The aim of this search is to find the pressure at which the volume per atom of NbPtSe4 (P2/m) reaches 19.6 Å³, within 0.1 Å³. Each run is a PBE+D3(BJ) calculation in GPAW 26.7.0. No run can be made at settings other than 0, 2, 4 and 6 GPa.

At 0 GPa, the first calculation gives 21.3 Å³. Because pressure lowers the volume per atom, and the value so far is too high, the workflow moves to 2 GPa. This run gives 20.4 Å³. The last two results define a straight line that reaches the target at about 3.8 GPa. Since the closest setting available is 4 GPa, the next run uses it and gives 19.8 Å³. Since the result moved toward the target but fell short, the next setting is 6 GPa, further in the same direction. It gives 19.3 Å³. Since 4 GPa and 6 GPa are neighbours among the available settings and their results bracket 19.6 Å³ without either being within the tolerance, no setting satisfies the search. The best available is 4 GPa, at 19.8 Å³. Linear interpolation gives about 4.8 GPa for the target.